I went looking among 11 crystals that contain tin for one with a Young's modulus of 68.15 GPa (tolerance 2.00 GPa), running Quantum ESPRESSO 7.5 with rev-vdW-DF2 on one candidate after another. I already had the mean nearest-neighbour distance of every candidate from previous calculations, listed below.

```
candidate,structure,mean nearest-neighbour distance (Å)
AlSnPS,P3m1,2.4491
SnCl4,P-43m,2.3223
SnSeS,P3m1,2.6564
SnI4,P-43m,2.7138
SnS,Pnma,2.6477
SnPb3O6,R3,2.1579
PtSnSe2S2,Cm,2.4907
BaSnO2,P4mm,2.3391
Si3SnO6,R3,1.8596
SnO,P4/nmm,2.2455
SnBr4,P-43m,2.4826
```

For crystals that contain tin, previous results suggest that a larger mean nearest-neighbour distance tends to mean a lower Young's modulus, and I picked candidates accordingly.

I started with PtSnSe2S2, whose Young's modulus came out at 53.95 GPa. Too low. Next I took SnCl4, whose mean nearest-neighbour distance is smaller (2.3223 Å), and got 10.64 GPa. This didn't follow the rule: SnCl4 took me further from the target. Evidently mean nearest-neighbour distance doesn't decide everything, so I continued. As the last result was too low, the search moved to a smaller mean nearest-neighbour distance and took Si3SnO6 (1.8596 Å), giving 67.72 GPa. So this one fits, and I did not need to look further.